Using PBE in the unnamed code, the uniaxial stress of HfTi4N5 (R-3m) is calculated at several values of the strain along [11-20] under uniaxial stress until it comes to -5.177 GPa, within 0.600 GPa. Possible runs are restricted to the settings -1.5, -0.75, +0.75 and +1.5 %.

Run 1 is at -0.75 %. It gives -3.151 GPa.

Current value: too high. Because more stretching needs more tensile stress, the search moves toward -1.5 %. Result: -6.375 GPa. Since -1.5 % and -0.75 % are adjacent settings and the target -5.177 GPa lies between their results, the search cannot go further. Neither result is within the tolerance. The closer is -1.5 %, giving -6.375 GPa. A linear estimate between the two places the target at roughly -1.22 %.